This search runs through 11 crystals of three elements to find a bulk modulus of 290.2 GPa, allowing 8.0 GPa. Calculations with PBEsol in VASP are done for one crystal at a time.

The table lists the mean nearest-neighbour distance of each candidate, taken from earlier calculations.

```
candidate,structure,mean nearest-neighbour distance (Å)
Na2AgI3,P-3m1,3.0983
MgPb3S4,Pm-3m,2.8888
ZrCuSn2,P4/nmm,2.7863
KNaI2,R-3m,3.2998
Mg5TeSe4,I-4m2,2.5981
TaPtSi,half-Heusler,2.5751
SrZrO3,Pnma,2.1756
NiRuGe2,P4/mmm,2.5532
Be2AlRh3,P-3m1,2.4195
Ti2TaB6,R-3m,1.9604
BaPbH6,R-3m,2.0436
```

The choice is guided by earlier results for crystals of three elements. In these, a larger mean nearest-neighbour distance mostly accompanies a lower bulk modulus.

SrZrO3 is calculated first and gives a bulk modulus of 160.7 GPa. This is too low, so a crystal with a smaller mean nearest-neighbour distance is next: Ti2TaB6, with 1.9604 Å. It gives 285.1 GPa. The search is complete. This crystal is the one that was looked for.